Suppose we need HfSeS (P2_1/m) with a density of 7.327 g/cm³, within 0.007 g/cm³. Which strain along [001] under uniaxial stress achieves this? Calculations with LDA in GPAW 26.7.0 will tell. Calculations are available only at the following settings: -1.6, -0.8, 0, +0.8 and +1.6 %.

A first calculation at 0 % returns 7.256 g/cm³. So far the result is too low. We know that stretching a crystal usually lowers its density. Following that, the next run uses -1.6 % and yields 7.330 g/cm³. With this result inside the tolerance, the search ends after two runs.